### Which of the films that contain arsenic has the wanted work function

Which of 8 films that contain arsenic has a work function of 3.459 eV, within 0.050 eV? The work function is calculated with r2SCAN in the unnamed code, one candidate at a time. Each candidate's mean nearest-neighbour distance is already known from earlier calculations, as listed below.

\begin{tabular}{lrrr}
\hline
candidate & crystal structure & film & mean nearest-neighbour distance (Å) \\
\hline
CuSiAsS(11-20) & R3m & 5.6 Å & 2.212 \\
TaNbAsP(100) & Imm2 & 8.4 Å & 2.493 \\
BaCu4As2(10-10) & R-3m & 3.6 Å & 2.460 \\
CuGe2As3(010) & Cc & 11.9 Å & 2.361 \\
NbSiAs(100) & P4/nmm & 5.2 Å & 2.577 \\
Nb4As3P(010) & Cm & 8.5 Å & 2.521 \\
Hf4BiAsP2(11-20) & P-6m2 & 7.5 Å & 2.570 \\
Sc6As2S(110) & C2/m & 7.0 Å & 2.616 \\
\hline
\end{tabular}

For films that contain arsenic, earlier results link a larger mean nearest-neighbour distance to a smaller work function in most cases, which helps pick the next candidate. BaCu4As2(10-10) comes first. Its work function is 3.608 eV. Since the value is too high, TaNbAsP(100) is tried next for its larger mean nearest-neighbour distance of 2.493 Å. It gives 4.751 eV. TaNbAsP(100) breaks the rule of thumb by moving away from the target. The mean nearest-neighbour distance is not the only factor. The search continues from here. Since the value is too high, Sc6As2S(110) is tried next for its larger mean nearest-neighbour distance of 2.616 Å. It gives 3.448 eV. This is the crystal that was looked for, so the search ends.